The aim is to identify, among 13 crystals that contain indium, a crystal with a volume per atom within 0.60 Å³ of 11.84 Å³. The volume per atom is obtained with LDA in SIESTA for a single candidate at a time.

The following table gives the mean atomic mass of every candidate, which is available beforehand:

```
candidate   structure  mean atomic mass (u)
GaInAsN            Pm                 68.37
AlIn3As4           Cm                 83.89
LiInCo4Se8      F-43m                 70.66
In2SiGeO7          Cm                 40.21
InCuAgPd3        P3m1                100.92
GaIn3            Cmmm                103.55
YSc2InN4           P1                 43.71
Sr2InPO6        Fm-3m                 41.70
Y3Sc2In3N8         Cm                 50.82
In3AsP2         I-4m2                 80.22
AlIn2SbP2       I-4m2                 73.39
In4As3P           R3m                 89.38
GaInSeS         P-6m2                 73.89
```

Earlier results for crystals that contain indium show that those with a higher mean atomic mass mostly have a larger volume per atom. This guides the choice of candidates. For GaInAsN, the first candidate, the calculation yields 18.63 Å³. Being too high, this result points to a crystal with a lower mean atomic mass. The choice falls on YSc2InN4 (43.71 u), which yields 12.11 Å³. The search thus ends with this crystal, whose value matches the target of 11.84 Å³ within the tolerance.